Density of Pt2SiSn (Pmn2_1) as a function of biaxial strain in the (001) plane

Target: a density of 13.235 g/cm³ (within 0.020 g/cm³) for Pt2SiSn (Pmn2_1). The biaxial strain in the (001) plane is varied and each setting is calculated with PBEsol in VASP 6.6.1. The answer is limited to the computed settings, which are -2, -1, 0, +1 and +2 %.

First run: 0 %, giving 13.108 g/cm³.

The value so far is too low. Since stretching a crystal usually lowers its density, the next run uses -1 %, which gives 13.235 g/cm³.

This is within the tolerance of the target, and the search ends after two runs.